The goal is to find the biaxial strain in the (010) plane at which the mean nearest-neighbour distance for BN (Fmm2) comes to 1.5090 Å, within 0.0030 Å. I ran LDA calculations in SIESTA 5.4.2 at several settings. Only 0, +1.5, +3 and +4.5 % are available as settings for the runs, so intermediate values can't be checked directly.

The first run, at +1.5 %, gives 1.4673 Å. The current value is too low, and stretching a crystal usually moves its atoms apart. That makes +3 % the sensible next step. It gave 1.4890 Å. A straight line through the last two runs hits the target at about +4.4 %. The nearest setting available is +4.5 %, which gives 1.5108 Å. That's within the tolerance, so the search is done.